Among 11 crystals of space group R3c, one is sought whose maximum zone-centre phonon frequency without LO shift equals 618 cm⁻¹ within 10 cm⁻¹. The candidates are calculated one after the other with SevenNet-0 in SevenNet 0.13.0.

The table below lists the volume per atom of each candidate, as obtained in earlier calculations.

| candidate | volume per atom (Å³) |
|---|---|
| NbCuO3 | 11.52 |
| Ag3AsO3 | 14.53 |
| ZrZnO3 | 12.14 |
| AlInS3 | 19.83 |
| GaInSe3 | 25.58 |
| ScInO3 | 12.64 |
| AlInO3 | 10.56 |
| VIrO3 | 10.77 |
| GaInS3 | 21.47 |
| GdGaO3 | 11.78 |
| NaBiO3 | 13.93 |

The choice is guided by earlier results for crystals of space group R3c: where the volume per atom is larger, the maximum zone-centre phonon frequency without LO shift mostly takes a smaller value.

1. The first crystal calculated is ZrZnO3, with a result of 698 cm⁻¹.
2. The value is too high. Taking Ag3AsO3 next, whose volume per atom is 14.53 Å³ and thus larger, gives 624 cm⁻¹.

The search is thus complete: this crystal meets the requirement within the tolerance.